The aim of this search is the strain along [001] under uniaxial stress that brings the mean nearest-neighbour distance of MgAl (P2/m) to 2.900 Å within 0.001 Å. All runs use MEAM in LAMMPS. I can only run calculations at the following settings: -0.5, 0, +0.5 and +1 %.

My first calculation was at 0 %. The result is 2.895 Å. The value so far was too low. Since stretching a crystal usually moves its atoms apart, I moved to +0.5 %, on the side this points to, and obtained 2.900 Å. This is within the tolerance, so I stopped the search after two runs.